# Finding the pressure that gives Mg (hcp) a chosen density

Using PBEsol in the unnamed code, I searched for the pressure at which Mg (hcp) has a density of 1.951 g/cm³, with a tolerance of 0.020 g/cm³. The calculations were limited to the settings 0, 2, 4, 6 and 8 GPa. Any answer therefore refers to one of these values rather than to a point in between.

At 0 GPa, the first calculation gives 1.794 g/cm³. It is known that pressure raises the density. As the result up to this point was too low, this pointed towards 4 GPa, which gave 1.962 g/cm³. This is close enough to 1.951 g/cm³ to meet the tolerance, and so the search ended. Interpolation between the runs places exactly 1.951 g/cm³ at about 3.74 GPa.